For GaAlN2 (P3m1), runs with PBEsol in VASP search for the biaxial strain in the (0001) plane that brings the minimum optical phonon frequency to 173 cm⁻¹, within 1 cm⁻¹. Sampling is restricted to -3, -1.5, 0, +1.5 and +3 %, with nothing in between.

At 0 %, the first run gives 181 cm⁻¹.

With the value above target and no direction yet known, a run at +1.5 % follows and yields 185 cm⁻¹.

From the last two results, a straight line suggests roughly -3.0 %. The nearest choice is -3 %, which gives 173 cm⁻¹.

This falls within the tolerance, so the search for 173 cm⁻¹ ends with three runs.